**Which biaxial strain in the (001) plane gives InCuSe2 (I-42d) the wanted density**

At which biaxial strain in the (001) plane does InCuSe2 (I-42d) reach a density of 5.810 g/cm³, to within 0.006 g/cm³? This is settled by PBEsol calculations run in Quantum ESPRESSO. Available settings for the runs: -1.5, -0.75, 0, +0.75 and +1.5 %, and no others.

The search starts at −0.75 %, which gives 5.844 g/cm³.
Result too high at this point. It is known that stretching a crystal usually lowers its density. Following that, +0.75 % was tried and gave 5.794 g/cm³.
Fitting a straight line to the last pair of runs points to about +0.27 %. At 0 %, the nearest setting on offer, the result is 5.811 g/cm³.
That is within tolerance, so the search stops here.